## Target mean nearest-neighbour distance for LaRh3 (R-3m): search over pressure

At which pressure does the mean nearest-neighbour distance of LaRh3 (R-3m) reach 2.7649 Å, within 0.0030 Å? Calculations with PET-OMat-S in UPET 0.3.1 answer this. Only the settings 0, 3, 6, 9 and 12 GPa are available for runs.

Run 1 at 3 GPa: 2.7504 Å. It is known that pressure usually brings the atoms closer together. As the value so far is too low, 0 GPa is chosen next and yields 2.7654 Å. That is close enough to 2.7649 Å, and no further runs are made.